### Selection from crystals that contain aluminium by volume per atom

Among 10 crystals that contain aluminium, one with a volume per atom of 12.1 Å³, within 0.5 Å³, was to be found. Candidates were calculated one at a time with vdW-DF-C09 in SIESTA 5.4.2. Known values of the mean atomic mass for all candidates are listed below.

```
candidate	structure	mean atomic mass (u)
AlBiO3	R3c	56.8
AlSbAsP	R3m	63.7
AlOs	CsCl type	108.6
AlGa3PN3	P3m1	38.6
Al2O3	P3_121	20.4
Ta5AlSiC3	R3m	99.6
Al8CoCuRh2Ru4	Cmmm	59.3
AlGa2InAs4	P-42m	72.6
Al3Ni2Rh	P4/mmm	50.2
ZrAlN2	P-3m1	36.6
```

Among crystals that contain aluminium, earlier results indicate that the volume per atom is mostly larger where the mean atomic mass is higher. This served as a guide in the search. The first candidate taken was AlGa2InAs4, and its volume per atom came out as 24.5 Å³. To bring the result down, Al2O3 was taken next, as its mean atomic mass of 20.4 u is lower. It gave 11.9 Å³. This crystal is therefore the one that was looked for, and the search was ended there.